For ZnS (zinc blende), which share of Zn replaced by Cd brings the mean nearest-neighbour distance to 2.3858 Å? We accept a result within 0.0100 Å. Calculations are done with PET-OMAD-S, using UPET. Only 0, 25, 50, 75 and 100 % can be used as settings.

At 0 %, the first run gives 2.3199 Å. As the first run was made at an end of the range and fell short, there is just one direction left to explore. Trying 50 % gives 2.3818 Å. The result lies within the tolerance, so the search is over.